Finding a crystal with a set surface energy among films that contain gallium

There are 10 candidates, all films that contain gallium. The goal is a surface energy of 0.345 J/m², with a tolerance of 0.030 J/m². Calculations use CHGNet 0.3.0 in the chgnet package, one crystal at a time.

Earlier calculations give the mean nearest-neighbour distance of each candidate:

```
candidate,crystal structure,film,mean nearest-neighbour distance (Å)
NbGaO4(001),C2/m,6.3 Å,1.91
GaBi(110),zinc blende,9.0 Å,2.75
Ga2S3(010),Cc,6.4 Å,2.26
MnGa(110),P4/mmm,9.6 Å,2.63
GaAuTeS(11-20),R3m,6.4 Å,2.40
AlGaIn2N4(11-20),P3m1,5.1 Å,1.94
ScGaO3(100),Pnma,8.1 Å,1.96
GaN(10-10),wurtzite,11.2 Å,1.92
Ga2PN(11-20),P3m1,3.6 Å,2.00
ScAlGaN3(110),I4mm,6.5 Å,2.03
```

Earlier results for films that contain gallium show a trend. Those with a larger mean nearest-neighbour distance mostly have a lower surface energy. This guides the choice. The opening candidate, GaN(10-10), yields 1.009 J/m². The result exceeds the target. So the search moves to a larger mean nearest-neighbour distance, picking GaAuTeS(11-20) (2.40 Å). The result is −0.069 J/m². A straight line through the last two results puts the target at a mean nearest-neighbour distance of about 2.22 Å. Of the remaining candidates, Ga2S3(010) comes nearest, at 2.26 Å. It gives 0.154 J/m². The result falls short of the target. So the search moves to a smaller mean nearest-neighbour distance, picking ScAlGaN3(110) (2.03 Å). The result is 0.361 J/m². This is the crystal that was looked for. The search took four runs.